The task is to find a crystal with a formation energy of -2.00 eV/atom, within 0.03 eV/atom. There are 8 crystals of space group Fm-3m that contain fluorine to choose from. We calculate them one by one with PBE in Quantum ESPRESSO 7.5. The table shows the mean nearest-neighbour distance for each candidate. These values come from earlier calculations.

```
candidate	mean nearest-neighbour distance (Å)
Na2YAuF6	2.41
Cs2GeF6	2.16
HfCrF6	2.02
ZrTaF6	2.07
Tl3BiF6	2.55
Cs2TlFeF6	2.32
RbKCo2F6	2.24
BiF3	2.50
```

Among crystals of space group Fm-3m that contain fluorine, a larger mean nearest-neighbour distance mostly goes with a higher formation energy. Earlier results show this. It guides our choice.

The first candidate is Cs2TlFeF6. Its formation energy comes out as -2.43 eV/atom.

This is too low. So we pick a crystal with a larger mean nearest-neighbour distance: BiF3, with 2.50 Å. It gives -2.20 eV/atom.

Too low. We need a larger mean nearest-neighbour distance, so we take Tl3BiF6 (2.55 Å). It gives -2.00 eV/atom.

This is the crystal we want. It took three runs to find it.